# Which share of Zn replaced by Cd gives ZnTe (zinc blende) the wanted maximum gap near the Fermi level?

The question here is at which share of Zn replaced by Cd the maximum gap near the Fermi level of ZnTe (zinc blende) reaches 1.61 eV, within 0.01 eV. Calculations with r2SCAN in the unnamed plane-wave code answer it. Since the calculations can only be done at 0, 3.7, 6.25 and 12.5 %, the question really comes down to which of these settings gets closest.

At 6.25 %, the starting point, the result is 1.73 eV. The value is too high, but a single run cannot show which way the setting should change. A second run at 0 % gives 1.79 eV. That step went the wrong way, so the next run is at 12.5 %, on the other side. It gives 1.61 eV. This is close enough to the target of 1.61 eV, and the search ends after three runs.